Searching among crystals that contain germanium for a given maximum atomic spin moment

The task is to find which of 11 crystals that contain germanium has a maximum atomic spin moment of 3.84 μB, within 0.20 μB. The maximum atomic spin moment is calculated for one candidate at a time, with PBE+U in VASP.

For reference, the table lists the volume per atom of each candidate, taken from earlier calculations.

```json
[
  {"candidate": "CrCuGeO4", "structure": "P6_222", "volume per atom (Å³)": 16.9},
  {"candidate": "Na5FeGe2O8", "structure": "C2", "volume per atom (Å³)": 15.0},
  {"candidate": "GdFeGe2O7", "structure": "Cmme", "volume per atom (Å³)": 11.9},
  {"candidate": "NaFeGe3O8", "structure": "P-1", "volume per atom (Å³)": 15.3},
  {"candidate": "EuRu2GeC", "structure": "Cmcm", "volume per atom (Å³)": 16.6},
  {"candidate": "Ca3EuNi4Ge3", "structure": "Cmcm", "volume per atom (Å³)": 20.0},
  {"candidate": "CoCuGeO4", "structure": "Imma", "volume per atom (Å³)": 10.7},
  {"candidate": "Rb2Ni2Ge2O7", "structure": "P-31m", "volume per atom (Å³)": 13.0},
  {"candidate": "CoAg2GeO4", "structure": "Pc", "volume per atom (Å³)": 14.3},
  {"candidate": "Gd3CuGeS7", "structure": "P6_3", "volume per atom (Å³)": 21.1},
  {"candidate": "Cr2GeO4", "structure": "I2_12_12_1", "volume per atom (Å³)": 12.3}
]
```

To decide which candidate to try, we rely on earlier results for crystals that contain germanium, in which those with a larger volume per atom mostly also have a larger maximum atomic spin moment.

1. Beginning with EuRu2GeC, we find a maximum atomic spin moment of 6.65 μB.
2. Since the result is above the target, we turn to a crystal with a smaller volume per atom, namely Cr2GeO4 (12.3 Å³). It gives 3.73 μB.

This is the crystal we were looking for, so the search ends here after two runs.